Aim: to find the biaxial strain in the (0001) plane at which the in-plane stress of SiGeN2 (R3m) reaches -9.42 GPa, within 0.90 GPa. Method: LDA calculations in SIESTA 5.4.2. The available settings are limited to -2, -1, +1 and +2 %, and each run uses one of these.

The first run is made at +1 % and gives 4.28 GPa. At this stage the result is too high, and more stretching needs more tensile stress. Setting -1 % is therefore run next. It gives -4.70 GPa. The last two runs, joined by a straight line, place the target at about -2.1 %. At -2 %, the nearest setting available, the result is -9.84 GPa. The result agrees with the target of -9.42 GPa to within the tolerance, so the search is complete after three runs.